Finding the share of N replaced by P that gives GaN (rock salt) a chosen mean nearest-neighbour distance

This part searches for a value of the share of N replaced by P that brings the mean nearest-neighbour distance of GaN (rock salt) to 2.3507 Å. Results within 0.0200 Å count as a match. The method is MACE-MPA-0, and the program is MACE 0.3.16. Runs are possible only at the following settings: 0, 12.5, 62.5, 87.5 and 100 %.

The first calculation is at 100 %. The result is 2.5624 Å. A value above the target at the end of the range leaves only one direction open. The run with 62.5 % comes next and gives 2.3601 Å. The result matches 2.3507 Å within the tolerance. So the search stops after two runs.